The pressure at which the lattice parameter c of NiRu3 (Pmmm) reaches 5.158 Å, within 0.002 Å, is sought here by calculations with PBEsol in GPAW. The settings considered here are restricted to 0, 2.5, 5 and 7.5 GPa.

The search is begun at 0 GPa, where 5.183 Å is found. It is known that pressure usually shortens the lattice parameters. With the current value too high, the calculation was therefore repeated at 5 GPa, which yielded 5.158 Å. This lies within the tolerance, and the search was concluded after two runs.